Suppose we want the density of ZrB2 (P6/mmm) to be 8.4 g/cm³, give or take 0.3 g/cm³. What share of Zr replaced by Ta is needed? Calculations with PBEsol, using VASP, will tell us. Runs are possible at 0, 33.3, 66.7 and 100 %, and at no other settings in between or beyond these.

A first run at 66.7 % returns 10.2 g/cm³. This is above the target. To see which way to move, we need a second run, so we try 100 % and get 12.4 g/cm³.

Fitting a straight line to the last two runs puts the target at about 39 %. Running at the nearest available setting, 33.3 %, we obtain 8.2 g/cm³. That is close enough to the target of 8.4 g/cm³, and we can stop.